## Finding the pressure that gives MgGe2SnO4 (P4mm) a chosen minimum direct gap

The question is which pressure gives MgGe2SnO4 (P4mm) a minimum direct gap of 2.003 eV, with a tolerance of 0.009 eV. Runs with rVV10 in the unnamed code settle it. The setting must come from the list 0, 1.5, 3 and 6 GPa, as these are the only values at which a run is possible.

The first run, at 1.5 GPa, gives 1.934 eV. This value is too low, and one run does not tell us which way to go, so we add a second run at 3 GPa. It gives 1.980 eV. The last step goes the right way but not far enough, so we move on to 6 GPa. It gives 2.023 eV. No available setting meets the target of 2.003 eV. It lies between the results for the neighbouring settings 3 GPa and 6 GPa, but both miss the tolerance. The search reports 6 GPa as the closest, with 2.023 eV, and a linear interpolation places the target at about 4.6 GPa.